A crystal with a maximum zone-centre phonon frequency without LO shift of 325.46 cm⁻¹ (tolerance 3.00 cm⁻¹) is sought among 8 crystals of space group Cm that contain arsenic. Each candidate is calculated in turn, using GFN1-xTB in tblite. The table below lists the bulk modulus for each candidate, as obtained in earlier calculations.

| candidate | bulk modulus (GPa) |
|---|---|
| Al2Ga2SbAs3 | 60 |
| Ga3InSbAs3 | 59 |
| Ga6SbAsP4 | 64 |
| In7As3P4 | 61 |
| In6SbAsP4 | 62 |
| Al5GaAs3P3 | 67 |
| Ga4InAs2P3 | 67 |
| Al6SbAsP4 | 70 |

For crystals of space group Cm that contain arsenic, a higher bulk modulus has mostly been found together with a higher maximum zone-centre phonon frequency without LO shift in earlier results. The next candidate was selected on this basis.

Starting with Ga3InSbAs3, a maximum zone-centre phonon frequency without LO shift of 243.29 cm⁻¹ is obtained. The value falls short of the target. A higher bulk modulus is chosen, that of Ga6SbAsP4 (64 GPa), giving 323.60 cm⁻¹. This result meets the target of 325.46 cm⁻¹, so the crystal sought has been found, after two runs.